**Picking one of the crystals that contain iridium by its maximum zone-centre phonon frequency without LO shift**

Out of 8 crystals that contain iridium, we wanted the one whose maximum zone-centre phonon frequency without LO shift is 349.37 cm⁻¹, give or take 8.00 cm⁻¹. Each candidate was calculated in turn with PBEsol, using VASP. The mean atomic mass of every candidate was known beforehand. Here it is:

| candidate | structure | mean atomic mass (u) |
|---|---|---|
| IrRu | P4/mmm | 146.6 |
| Al3NiAgIr | P4mm | 73.3 |
| Al3Cu2Ir | P4/mmm | 66.7 |
| ZrIr2MoSi2 | Pmc2_1 | 104.6 |
| PtRhIr2 | I4/mmm | 170.6 |
| NiIrSiGe | Pmm2 | 87.9 |
| Cu7Ir | P4/mmm | 79.6 |
| MgIr2Ge | Heusler | 120.3 |

For crystals that contain iridium, earlier results suggest a trend: the mean atomic mass and the maximum zone-centre phonon frequency without LO shift tend to move in opposite directions, so those with a higher mean atomic mass mostly have a lower maximum zone-centre phonon frequency without LO shift. This guides which one to pick.

Starting with PtRhIr2, the calculated maximum zone-centre phonon frequency without LO shift is 209.78 cm⁻¹. Too low, so the next choice is a crystal whose mean atomic mass is lower. That is MgIr2Ge, at 120.3 u, and it comes out at 348.12 cm⁻¹. That is close enough to 349.37 cm⁻¹, so the search stops with this crystal.